The question here is at which biaxial strain in the (0001) plane the band gap of GaIn3Se2S2 (P3m1) reaches 0.688 eV, within 0.030 eV. We answer it with calculations using LDA in SIESTA 5.4.2. The structures used here are not relaxed with the same method. They were relaxed earlier with PBE+D3(BJ). Keep in mind that runs exist for -4.5, -3, -1.5 and 0 % only.

The first run, at 0 %, gives 0.419 eV. The first run was made at an extreme setting, and the result was below the target. Only one side of the range is left to try. With −3 % the value is 0.992 eV. From a linear estimate based on the last two runs, the target should lie at about −1.4 %. Running at −1.5 %, the closest available setting, gives 0.707 eV. This meets the target within the tolerance. In total the search took three runs.